### Candidates among crystals of space group R3 for a required Young's modulus

The task is to find, among 9 crystals of space group R3, one whose Young's modulus equals 190 GPa within 9 GPa. Each candidate is calculated in turn with the unnamed plane-wave code at the r2SCAN level.

The volume per atom of each candidate is known from earlier calculations and is listed in the following table.

| candidate | volume per atom (Å³) |
|---|---|
| Y3AlO6 | 12.613 |
| LuAl3O6 | 9.512 |
| Mg6Se5S | 25.655 |
| ScGa3O6 | 10.137 |
| Gd3GaO6 | 13.530 |
| Hg6Se5S | 28.954 |
| MgSc2HfO6 | 11.576 |
| ScAl2InO6 | 9.974 |
| Sc2AlBiO6 | 11.904 |

The choice is guided by earlier results for crystals of space group R3, in which the Young's modulus is mostly lower where the volume per atom is larger.

1. The search is begun with ScGa3O6, for which 242 GPa is obtained.
2. As the value lies above the target, Gd3GaO6 is selected, having a larger volume per atom of 13.530 Å³. It gives 151 GPa.
3. A straight line through the last two results puts the target at a volume per atom of about 12.076 Å³. Of the candidates left, Sc2AlBiO6 comes nearest, at 11.904 Å³. It gives 186 GPa.

For Sc2AlBiO6, 186 GPa is found, which satisfies the target. In all, three runs were required.